## Search among crystals of space group P4/mmm that contain lead for a wanted bulk modulus

Among 10 crystals of space group P4/mmm that contain lead, we looked for a crystal with a bulk modulus of 54.4 GPa, within 2.0 GPa. Each candidate was calculated separately with PET-OMat-S in UPET.

The table below gives the formation energy for each candidate, taken from calculations made earlier.

| candidate | formation energy (eV/atom) |
|---|---|
| RbPbI2Br | -1.1718 |
| MgPbS2 | -0.8120 |
| Cs2GePbCl6 | -1.5869 |
| LaSnPb2 | -0.4810 |
| Sn3PbSe3S | -0.4550 |
| YCoPb5 | -0.0014 |
| Cs2MgPbBr6 | -1.5733 |
| Cs2SnPbCl6 | -1.6599 |
| BePbS2 | -0.0001 |
| Cs2GePbI6 | -1.0318 |

The choice of the next candidate followed earlier results for crystals of space group P4/mmm that contain lead, in which a higher formation energy was mostly accompanied by a higher bulk modulus.

1. We started with LaSnPb2, which gave 46.6 GPa.
2. That was too low, so a crystal with a higher formation energy came next: YCoPb5, whose formation energy was -0.0014 eV/atom. It gave 49.5 GPa.
3. With the result too low, we chose BePbS2, whose formation energy of -0.0001 eV/atom was higher. Its calculation gave 61.6 GPa.

After three runs, the search was stopped. The results and the search rule placed the formation energy of the wanted crystal between -0.0014 eV/atom and -0.0001 eV/atom, and no remaining candidate had a value there. Of the crystals computed, YCoPb5 came closest, with 49.5 GPa against the target of 54.4 GPa.